This search looked for the share of In replaced by Al that gave InAs (zinc blende) a Debye temperature of 328.76 K, within 8.00 K. The Debye temperature was calculated with PET-MAD-S 1.6, using UPET 0.3.1. For this question, the available settings were 0, 25, 50, 75 and 100 %, and each run used one of these values.

The first run, at 100 %, gave 383.57 K.

With the first result too high at the outermost setting, only one direction was left to search. I then ran 75 %, and it gave 329.69 K. This result was close enough to the target of 328.76 K, and the search was stopped after two runs.